## The pressure at which CdS (zinc blende) reaches a given lattice parameter a

This part of the data set asks at which pressure the lattice parameter a of CdS (zinc blende) reaches 5.843 Å, within 0.003 Å. The answer comes from calculations with PET-MAD-S 1.6 in UPET. Within this data set, results can only be looked up at 0, 0.5, 1 and 2 GPa.

A first run is made at 0.5 GPa. It gives 5.861 Å.
We know that pressure usually shortens the lattice parameters. With the value so far too high, the next run is placed at 2 GPa. It gives 5.816 Å.
A straight line through the last two runs reaches the target at about 1.10 GPa. The nearest available setting is 1 GPa, which gives 5.845 Å.
This meets the target of 5.843 Å within the tolerance. The search took three runs in total.